Looking for a target ionisation energy among films with (11-20) faces that contain phosphorus

Goal: among 13 films with (11-20) faces that contain phosphorus, find one whose ionisation energy is 5.926 eV, allowing 0.040 eV either way. We run LAK in VASP for one candidate at a time. These calculations start from structures that had already been relaxed with PBEsol. From previous calculations, we already know the band gap of every candidate. They are listed below.

```
candidate,crystal structure,film,band gap (eV)
Ga4InP5(11-20),R3m,7.8 Å,1.769
Al3In2As2P3(11-20),R3m,8.1 Å,1.840
Al5Sb3P2(11-20),–,"11 Å, P at the surface",1.804
AlIn4P5(11-20),R3m,8.2 Å,1.889
AlInP2(11-20),R3m,8.0 Å,1.994
AlGaPN(11-20),P3m1,5.3 Å,1.567
Li4PCl(11-20),R-3m,10.5 Å,1.637
B2PN(11-20),R3m,8.7 Å,0.702
Ga5As4P(11-20),R3m,7.9 Å,1.462
GaInP2(11-20),R3m,8.0 Å,1.821
Be3Si3SbP5(11-20),–,"11 Å, Sb at the surface",0.582
BeSiP2(11-20),–,"11 Å, P at the surface",0.550
Al2PN(11-20),P3m1,3.5 Å,3.051
```

Among films with (11-20) faces that contain phosphorus, a larger band gap has mostly gone together with a higher ionisation energy in earlier results, which helps guide the choice here.

The first candidate, GaInP2(11-20), gives 5.690 eV. Too low, so the next candidate should have a larger band gap. We take AlInP2(11-20) (1.994 eV) and get 5.926 eV. So this crystal matches within the tolerance, and the search stops here.